Finding the pressure at which AlGa2InSb4 (Cm) reaches a target lattice parameter c

Target: a lattice parameter c of 7.469 Å for AlGa2InSb4 (Cm), within 0.010 Å. Setting to vary: pressure. Each value is calculated with PBEsol in GPAW. The available settings are 0, 1.5, 3, 4.5 and 6 GPa. No other values can be run.

We start at 6 GPa. The result is 7.361 Å. We try 3 GPa next, because the value is too low and pressure usually shortens the lattice parameters. The run gives 7.470 Å.

That is close enough to 7.469 Å. We stop here. Between the runs, an interpolation puts exactly 7.469 Å at about 3.03 GPa.